The task: among 8 crystals that contain arsenic, find one with a band gap of 0.38 eV, within 0.03 eV. Each candidate takes a PBE calculation in GPAW with local orbitals, run one after another. Before these calculations, the structures had been relaxed with a different method, r2SCAN. This table lists the known mean atomic mass of each candidate.

```
candidate   structure  mean atomic mass (u)
GaB2As3          Imm2                    53
AlGa2SbAs2      I-4m2                    73
Ga3Sb2As         Imm2                    88
AlGa5As6           Cm                    69
BAsO4             I-4                    25
In2AsP          P2_13                    84
AlIn2SbAs2       Imm2                    88
Ga2InSbAs2      I-4m2                    88
```

We can use a trend from earlier results: in crystals that contain arsenic, a higher mean atomic mass usually comes with a smaller band gap.

We start with GaB2As3. Its band gap comes out as 0.60 eV. This lies above the target. A crystal with a higher mean atomic mass comes next, namely AlGa5As6 (69 u), and the result is 0.66 eV. AlGa5As6 does not follow the rule of thumb, since its result is further from the target. So mean atomic mass is only a rough guide, and the search continues. Since the value is too high, the next candidate has a higher mean atomic mass: AlGa2SbAs2 with 73 u, giving 0.36 eV. That is close enough to the target of 0.38 eV, so this crystal is the answer.